# Finding the thickness of a film with (10-10) faces that gives ZrSiC2 (P6_3mc) the wanted mean nearest-neighbour distance

Let's find, for ZrSiC2 (P6_3mc), the thickness of a film with (10-10) faces at which the mean nearest-neighbour distance is 1.894 Å, allowing 0.002 Å either way. The calculations are done with PET-MAD-S 1.6 in UPET 0.3.1. Our options for the calculation are 5.7, 8.5, 11.4 and 14.2 Å. Any answer has to be one of these.

We start at 14.2 Å and get 1.939 Å. Look at where we started: an end of the range, and the value was already too high. Only one direction is left, so we go to 11.4 Å, which gives 1.932 Å. We moved toward the target but fell short. Continuing in the same direction to 8.5 Å gives 1.918 Å. That went the right way but not far enough, so we go on to 5.7 Å, which gives 1.895 Å. That is within the tolerance, so we stop.